Among 12 crystals that contain tellurium, one was sought with a band gap of 1.212 eV, within 0.080 eV. The LAK calculations, run in VASP, took one candidate at a time. Below are the candidates together with their formation energy, as found in earlier calculations.

```
candidate,structure,formation energy (eV/atom)
Bi4TeSO4,Cmmm,-1.006
KScTeS,R3m,-1.673
GeTe,zinc blende,0.237
Pb2TeO5,C2/m,-1.339
Sr2WTeO8,I-4,-2.520
Mg6TeSe5,C2/m,-1.206
YTe,rock salt,-1.303
Pb4TeSe3,Pm-3m,-0.628
GeTe,rock salt,0.114
AlCuTe2,R3m,-0.340
BaTiTe3,P3m1,-0.863
GeTe,NiAs type,0.171
```

For crystals that contain tellurium, earlier results suggested that a higher formation energy usually meant a smaller band gap, so the search followed that lead.

The first candidate was YTe, with a band gap of 0.000 eV.

That was too low, so the next candidate had a lower formation energy: Sr2WTeO8, with -2.520 eV/atom. It gave 3.873 eV.

A linear estimate from the last two results pointed to a formation energy of roughly -1.684 eV/atom. The closest candidate left was KScTeS (-1.673 eV/atom), which gave 1.212 eV.

With that result, the search had found its crystal after three runs.